This search went through 10 crystals that contain carbon to find one with a bulk modulus of 246.4 GPa, within 4.0 GPa, with the bulk modulus obtained for each candidate in turn from PET-MAD-S 1.6 calculations in UPET.

Earlier calculations had given the formation energy for every candidate. The values were as follows.

| candidate | structure | formation energy (eV/atom) |
|---|---|---|
| TaMoC2 | C2/m | −0.329 |
| ZrHfSi2C4 | Cm | −0.193 |
| Ta3WC2 | P-3m1 | −0.556 |
| HfTi2CN2 | Immm | −1.697 |
| Ta3Al3C5 | P6_3/mmc | −0.440 |
| Zr3HfSi4C8 | Cm | −0.166 |
| Ti6CN5 | P-3m1 | −1.851 |
| Si6GeSn3C2 | P3 | 0.228 |
| HfTaVC3 | C2/c | −0.786 |
| HfMoC2 | P4/mmm | −0.494 |

Among crystals that contain carbon, earlier results indicated that the bulk modulus was mostly lower where the formation energy was higher. The search was guided by this.

1. First, Ti6CN5 was calculated, giving a bulk modulus of 252.1 GPa.
2. The result was above the target, and we moved to a higher formation energy with HfTi2CN2 (−1.697 eV/atom), which gave 245.5 GPa.

This was the crystal we had been looking for, and the search ended there.